Calculations with UPET at the PET-OMat-S level were used to find the strain along [1-100] under uniaxial stress for which the mean nearest-neighbour distance of AlGaAsN (P3m1) lies within 0.0005 Å of 2.0685 Å. I could run the calculations only at the following settings: 0, +1.5, +3 and +4.5 %.

The first run, at 0 %, gave 2.0779 Å.

At the extreme setting used first, the result came out too high. This left settings on one side only, and the following run, at +1.5 %, gave 2.0762 Å.

The last step went the right way but not far enough, so I continued to +3 %, which gave 2.0732 Å.

A straight line through the last two runs reaches the target at about +5.3 %. The nearest available setting is +4.5 %, and it gave 2.0682 Å.

Since this value lies within the tolerance, no further runs were needed, and the search took four runs in total.